The aim is to find the strain along [001] under uniaxial stress at which the volume per atom of CsF (rock salt) reaches 27.650 Å³, within 0.020 Å³. This is determined from r2SCAN calculations in GPAW. Results can be obtained for -0.8, 0, +0.8 and +1.6 %, and for no setting in between or beyond.

At 0 %, the first calculation gives 27.393 Å³. So far the result is too low. It is known that stretching a crystal usually gives it more volume. This points to +1.6 % as the next setting, and it gives 27.657 Å³. The result lies close enough to the target of 27.650 Å³, so no further run is needed. From interpolation between the calculated points, 27.650 Å³ corresponds to roughly +1.558 %.